The question here is which of 9 crystals of space group P31m has a lattice parameter c of 5.197 Å, within 0.050 Å. The lattice parameter c is calculated with r2SCAN+rVV10 in the unnamed code, one candidate at a time.

Here are the candidates with their mean atomic masses, which are known in advance:

| candidate | mean atomic mass (u) |
|---|---|
| SiGe2Pb3C6 | 72 |
| MgCd3Cu2O6 | 49 |
| Ga6As5N | 67 |
| MgCd3Co2O6 | 48 |
| MgZn2Cd3O6 | 49 |
| Ge2SnSe3S3 | 66 |
| Al2Ga3InN6 | 38 |
| MgZn3Cd2Se3S3 | 65 |
| Si2GeSn | 62 |

Among crystals of space group P31m, a higher mean atomic mass has mostly gone with a larger lattice parameter c in earlier results. That helped decide which candidate to try.

The first calculation, for Ge2SnSe3S3, gave 6.081 Å. That is too high, so the next candidate has a lower mean atomic mass: MgCd3Co2O6, with 48 u. It gave 5.607 Å. Since the result is above the target, I moved to a lower mean atomic mass and took Al2Ga3InN6 (38 u), which gave 5.183 Å. That matches the target of 5.197 Å within the tolerance, so this is the crystal I was looking for. It took three runs to find it.